For ZrSe3 (single layer), the mean nearest-neighbour distance should be 2.567 Å, within 0.001 Å. Which biaxial strain in its plane gives this? PET-OMat-S calculations in UPET 0.3.1 are used to find out. Runs are possible only at 0, +1.2, +2.4 and +4.8 %.

First run: 0 %. Result: 2.562 Å.

The result is too low. Recall that stretching a crystal usually moves its atoms apart. We therefore try +1.2 % and get 2.564 Å.

The last two runs give a straight line. It reaches the target at about +3.0 %. We run at +2.4 %, the nearest setting, and get 2.567 Å.

This is within the tolerance of the target value. We stop here after three runs.